Determination of the share of Cd replaced by Mg that yields a target lattice parameter a in CdF2 (fluorite)

We determine the share of Cd replaced by Mg at which the lattice parameter a of CdF2 (fluorite) reaches 5.1074 Å to within 0.0200 Å, using PBEsol calculations performed with CP2K. The available runs are restricted to settings of 0, 25, 50, 75 and 100 %.

At 100 %, the first result is 4.9788 Å.

A result that is too low at the outermost setting leaves only one direction open. The subsequent run therefore used 75 %, for which the value was 5.1073 Å. This value lies within the tolerance, and the search therefore ends after two runs.